# A search among crystals of 5 elements for a given maximum zone-centre phonon frequency without LO shift

The goal was to identify which of 15 crystals of 5 elements has a maximum zone-centre phonon frequency without LO shift of 310 cm⁻¹ to within 20 cm⁻¹. For this purpose, the maximum zone-centre phonon frequency without LO shift was calculated with SevenNet-0 in SevenNet, one candidate after another.

Earlier calculations provide the mean nearest-neighbour distance for each candidate, and these values are collected in the following table.

| candidate | mean nearest-neighbour distance (Å) |
|---|---|
| NaSrLaTeO6 (F-43m) | 2.1437 |
| BaCaZrTiO6 (P4mm) | 2.0873 |
| Sc4GaInBi2N8 (Cmmm) | 2.2500 |
| HfTiSiGeO8 (I-4m2) | 1.7630 |
| NaY3TeSeS3 (P-6) | 2.6549 |
| CsLaTiNbO6 (F-43m) | 2.1941 |
| Ba4ZrHfNb2O12 (P4/mmm) | 2.2547 |
| ZrHfSiGeO8 (I-4m2) | 1.7764 |
| KSrTiBiO6 (F-43m) | 2.1718 |
| ZrHfSiGeO8 (Imm2) | 1.8796 |
| SrLiLaZr3O9 (P3m1) | 2.1233 |
| Sc2Al3InCu3O12 (Cm) | 1.9467 |
| Ba4ZrHfPb2O12 (P4/mmm) | 2.2980 |
| Y4NbBi2SbS14 (C2/m) | 2.6187 |
| ZrHfTiGeO8 (I-4) | 1.8830 |

Among crystals of 5 elements, earlier results indicate that a larger mean nearest-neighbour distance is mostly accompanied by a lower maximum zone-centre phonon frequency without LO shift. This relation was used to select the next candidate. The initial calculation, for ZrHfSiGeO8 (Imm2), gives 795 cm⁻¹. As the value lies above the target, the search continued with Y4NbBi2SbS14, which has a larger mean nearest-neighbour distance of 2.6187 Å and gives 376 cm⁻¹. The value exceeds the target, and we therefore selected NaY3TeSeS3, whose mean nearest-neighbour distance of 2.6549 Å is larger. Its calculation gives 306 cm⁻¹. Its value matches the target of 310 cm⁻¹ within the tolerance, so this is the crystal that was sought.